Biaxial strain in the (0001) plane as a means of setting the volume per atom of Mo2Se3S (P-6m2)

We determine the biaxial strain in the (0001) plane at which the volume per atom of Mo2Se3S (P-6m2) reaches 19.532 Å³ to within 0.050 Å³, using PBE+D3(BJ) calculations in VASP 6.6.1. The search is restricted to the discrete settings -1.5, -0.75, 0, +0.75 and +1.5 %.

An initial run at −0.75 % yields 18.866 Å³. The result to date is too low. It is established that stretching a crystal usually gives it more volume, so the search continues with +0.75 %, for which a value of 19.328 Å³ is obtained.

The last two runs, joined by a straight line, indicate a setting of about +1.41 %. The nearest available choice is +1.5 %, returning 19.560 Å³. The result agrees with 19.532 Å³ to within the tolerance, so the search ends here, after three runs in total.